# Searching films with (0001) faces for a wanted ionisation energy

The question is which of 12 films with (0001) faces has an ionisation energy of 4.7 eV, within 0.1 eV. It is answered by calculating the ionisation energy of the candidates one by one, with HSE06 in VASP. For the relaxation of the crystal structures, which was done before these calculations, PBE had been used. The band gap of each candidate is known from earlier calculations and is listed in the following table.

\begin{tabular}{lrrr}
\hline
candidate & crystal structure & film & band gap (eV) \\
\hline
SiO2(0001) & P3\_221 & 7.3 Å & 5.15 \\
Al2O3(0001) & R-3c & 4.4 Å & 4.84 \\
Li3Bi(0001) & P6\_3/mmc & 8.5 Å & 1.43 \\
AlP(0001) & R-3m & 6.6 Å & 2.98 \\
Ge3H(0001) & – & 10 Å, H-capped, H at the surface & 0.76 \\
Ge3N4(0001) & P6\_3/m & 6.2 Å & 2.16 \\
Si3N4(0001) & P6\_3/m & 5.9 Å & 3.57 \\
Y2O3(0001) & R-3c & 10.1 Å & 3.37 \\
Rh2O3(0001) & R-3c & 7.0 Å & 1.74 \\
Ge(0001) & P6\_3/mmc & 13.3 Å, H-capped & 0.79 \\
K3P(0001) & P6\_3/mmc & 20.3 Å & 0.73 \\
B6P(0001) & R-3m & 7.9 Å & 2.24 \\
\hline
\end{tabular}

From earlier results it is known that, for films with (0001) faces, the ionisation energy is mostly higher when the band gap is larger. This rule, which is limited to films with (0001) faces, is followed here.

A value of 2.4 eV is obtained for K3P(0001), the first candidate.

This result is too low, so a crystal with a larger band gap is chosen next: B6P(0001), whose band gap is 2.24 eV. It gives 6.1 eV.

From the last two results, a straight line suggests a band gap of about 1.67 eV. The candidate closest to this is Rh2O3(0001), with 1.74 eV, and a value of 6.0 eV is found.

This result is too high, so a crystal with a smaller band gap is chosen next: Ge3H(0001), whose band gap is 0.76 eV. It gives 4.7 eV.

Since the result is close enough to the target, 4.7 eV, this crystal is taken as the answer.